Our target is a density of states near the Fermi level of 0.77 states/eV per atom for RuWSi (P-62m), within 0.01 states/eV per atom. We vary the share of Si replaced by Al and calculate each setting with r2SCAN in VASP. All structures have already been relaxed with PBE, and we use them as they are. We restrict the search to 0, 33.3, 66.7 and 100 %, since the setup allows runs at these settings only.

We begin with a run at 100 %, which gives 0.66 states/eV per atom. Because the first run starts at the end of the available range and falls short of the target, the search continues only on the remaining side. Setting 33.3 % follows and yields 0.76 states/eV per atom. The result matches 0.77 states/eV per atom within the tolerance, and the search stops after two runs.